In this search, the setting that changes is the biaxial strain in the (0001) plane, and the goal is a density of 2.93 g/cm³ for AlBPN (P3m1), within 0.01 g/cm³. All runs use PBEsol in Quantum ESPRESSO 7.5. The calculations can only be carried out at a fixed set of settings, namely 0, +0.8, +1.6 and +2.4 %.

Starting at +0.8 %, the calculation returns 2.96 g/cm³.

With the current result too high, physics offers a clear hint: stretching a crystal usually lowers its density. Following that hint, the search moves to +1.6 %, which gives 2.93 g/cm³.

That result lies within the tolerance, and the search ends here, after two runs.